The search concerns 13 crystals that contain gallium. The aim is to find one with an elastic constant C44 of 125.43 GPa ± 5.00 GPa, calculating the candidates one at a time with PET-OMat-S in UPET 0.3.1. Earlier calculations give the volume per atom for every candidate. The values are as follows.

| candidate | volume per atom (Å³) |
|---|---|
| AlGa4As5 (I-4) | 23.76 |
| Ga3InSb2As2 (P3m1) | 28.41 |
| GaIn2As3 (P3m1) | 27.75 |
| Mn2GaAg4Si (R-3m) | 16.39 |
| GaBN2 (P3m1) | 8.81 |
| Nb2GaC (P6_3/mmc) | 14.77 |
| Al2GaTlBAs5 (R3m) | 23.12 |
| YAl2GaN4 (P3m1) | 12.69 |
| Sc3GaN4 (R-3m) | 11.10 |
| GaInP2 (P-4m2) | 23.56 |
| AlGa6As4P3 (R3m) | 22.48 |
| LaYGa4Rh6 (P6/mmm) | 17.57 |
| Ga4InN5 (R3m) | 12.59 |

Among crystals that contain gallium, a larger volume per atom has mostly gone with a lower elastic constant C44 in earlier results. The choice of candidates follows this.

For the first candidate, Mn2GaAg4Si, the calculated elastic constant C44 is 8.43 GPa. The value lies below the target. Next comes GaBN2, which has a smaller volume per atom, namely 8.81 Å³, and gives 124.19 GPa. This crystal is the one sought, and the search ends.